Tuning the elastic constant C12 of SiO2 (rutile) by biaxial strain in the (001) plane

The search concerns SiO2 (rutile) and asks which biaxial strain in the (001) plane brings its elastic constant C12 to 137 GPa, within 4 GPa. The answer is obtained from PBEsol calculations in Quantum ESPRESSO 7.5. Calculations are available only at 0, +0.8, +1.6 and +2.4 %.

Initially, a run is made at 0 %. It returns 197 GPa. A value that is too high at the very edge of the range leaves only one direction open. Accordingly, +0.8 % is tried next, with a result of 166 GPa. A straight line through the two most recent results suggests the target near +1.55 %. The closest available setting is at +1.6 %, and there the value is 137 GPa. This lies within the tolerance, and no further runs are required.